The aim is to find the share of Se replaced by S that gives AlAgSe2 (I-42d) a maximum zone-centre vibration frequency of 406 cm⁻¹, to within 4 cm⁻¹. Runs with PET-OMAD-S in UPET settle the question. Runs are available only at the following settings: 0, 25, 50, 75 and 100 %.

The search starts at 75 %, which gives 428 cm⁻¹.

Too high so far. To find out which way to move, a second run is done at 100 %, with a result of 432 cm⁻¹.

The result got further from the target, so the next try is at 25 %, on the other side, with a result of 408 cm⁻¹.

That is within the tolerance, so the search ends here.

All runs from this section are collected below, in the order in which they were made.

```
share replaced (%)  max. vibration at Γ (cm⁻¹)
75                                         428
100                                        432
25                                         408
```